We have 12 crystals that contain lead. We want one with a band gap of 1.003 eV, give or take 0.040 eV. Each candidate is calculated in turn, using rSCAN in GPAW 26.7.0. The crystal structures were relaxed beforehand, with rev-vdW-DF2.

Each candidate's mean atomic mass is known in advance. The table gives it:

```
candidate	mean atomic mass (u)
PbI2 (Cmce)	154
Pb2SeS (R-3m)	131
BePbS2 (P3m1)	70
GePbCO (P3m1)	77
Cu2SnPbS5 (P3m1)	68
Si3Sn2Pb2C3 (P3m1)	77
ZrPbCO (P3m1)	82
Pb4Te2SeS (Pm)	149
Pb2SeS (P4/mmm)	131
Pb4Se3S (Pmm2)	137
SiPb7C8 (P3m1)	98
PbSnS2 (P2_1/m)	98
```

We can use a trend seen in crystals that contain lead. Those with a higher mean atomic mass mostly have a larger band gap.

We start with Pb2SeS (P4/mmm). The result is 0.471 eV. Since the value is too low, a crystal with a higher mean atomic mass is chosen next. This is PbI2, with 154 u, and it gives 2.581 eV. Fit a straight line to the last two points. The target falls at a mean atomic mass of roughly 137 u. We pick Pb4Se3S (137 u), the nearest one left. We get 0.541 eV. Draw a straight line through the last two results. It puts the target at a mean atomic mass of about 141 u. Of the candidates left, Pb4Te2SeS comes nearest, at 149 u. It gives 0.604 eV. The search is over, and it found no match. Keep in mind what the rule told us. The wanted mean atomic mass lies between 149 u and 154 u. Every untried candidate falls outside this range. For reference, Pb4Te2SeS gave the closest result, 0.604 eV.